At what pressure does the volume per atom of ZrSe2 (CdI2 type) reach 22.112 Å³, within 0.100 Å³? Calculations with PBE+D3(BJ) in VASP 6.6.1 answer this. For this search, the available settings are 0, 1.5, 3 and 4.5 GPa. Values in between cannot be calculated.

We start at 0 GPa. The result is 24.367 Å³. We know that pressure lowers the volume per atom. The current value is too high. This points to 1.5 GPa as the next setting. The result is 23.432 Å³. The linear estimate from the last two runs is 3.6 GPa. Nearest to that is 3 GPa, which gives 22.715 Å³. By a straight line through the last two points, the target lies at about 4.3 GPa. The run at 4.5 GPa, the nearest setting, gives 22.119 Å³. That is close enough to 22.112 Å³. The search stops after four runs.

The table below lists every run described above, in the order in which it was made.

| pressure (GPa) | volume per atom (Å³) |
|---|---|
| 0 | 24.367 |
| 1.5 | 23.432 |
| 3 | 22.715 |
| 4.5 | 22.119 |